## Finding a crystal with a given maximum zone-centre phonon frequency without LO shift among crystals that contain silicon

SevenNet-0 calculations in SevenNet, done one candidate at a time, are used to find which of 9 crystals that contain silicon has a maximum zone-centre phonon frequency without LO shift within 4.0 cm⁻¹ of 336.6 cm⁻¹. For all candidates, the mean atomic mass is known in advance:

```
candidate   structure  mean atomic mass (u)
Si7Sn           P-4m2                 39.41
Pd2SiGe        Pmn2_1                 78.39
Si5Ge3          P-43m                 44.79
HfNiSi2Ge2       F222                 73.10
PdPt3Si3Ge         Pm                106.07
FeNiSiGe         P2_1                 53.81
Si4GeSnC4         R3m                 35.17
Si4Ge5Sn        I-4m2                 59.42
Si5Sn7             Cm                 80.95
```

We can use a trend from earlier results for crystals that contain silicon: those with a higher mean atomic mass mostly show a lower maximum zone-centre phonon frequency without LO shift. Si4GeSnC4 is the first candidate. Its result is 821.1 cm⁻¹. The result is too high. Going to a higher mean atomic mass leads us to PdPt3Si3Ge (mean atomic mass 106.07 u), with a result of 340.5 cm⁻¹. This crystal therefore meets the target of 336.6 cm⁻¹, and the search is complete.